### Searching crystals that contain chromium for a target formation energy

Which of 9 crystals that contain chromium has a formation energy of −0.746 eV/atom, to within 0.040 eV/atom? We calculate the formation energy one candidate at a time with PBEsol in VASP 6.6.1.

The mean atomic mass is already known for every candidate and is listed below.

| candidate | structure | mean atomic mass (u) |
|---|---|---|
| Sr5Cr5Si6 | Cm | 54.16 |
| ZnCr3N | Pm-3m | 47.08 |
| NbCrO4 | I-4m2 | 34.82 |
| TaCrAlC | P6_3mc | 67.98 |
| CrCdTeSe | R3m | 92.74 |
| Ta8Cr | I4/mmm | 166.62 |
| Cr3Sn | Pm-3n | 68.67 |
| VCrP2 | P-3m1 | 41.22 |
| CrW | Cmmm | 117.92 |

For crystals that contain chromium, earlier results suggest that the mean atomic mass and the formation energy tend to rise together. That helps in choosing which candidate to try.

Our first choice is ZnCr3N, with a result of −0.246 eV/atom. The result is above the target. Next is NbCrO4, with a lower mean atomic mass of 34.82 u, which gives −2.408 eV/atom. Linear estimation from the last two results points to a mean atomic mass of about 44.24 u. Next is VCrP2, closest at 41.22 u, giving −0.769 eV/atom. So this is the crystal that matches the target of −0.746 eV/atom, and the search ends.